The task: find the pressure at which the lattice parameter c of TiNiSi4 (Amm2) comes to 12.31 Å, within 0.02 Å. The runs use r2SCAN in VASP. The choice of settings is fixed. Calculations can be done at 0, 2, 4 and 8 GPa, and at no other values.

The search begins at 0 GPa, with a result of 12.53 Å. We know that pressure usually shortens the lattice parameters. The current value is too high. This points to 2 GPa as the next setting. The result is 12.42 Å.

By a straight line through the last two points, the target lies at about 4.0 GPa. The run at 4 GPa, the nearest setting, gives 12.32 Å. This is within the tolerance. The search ends.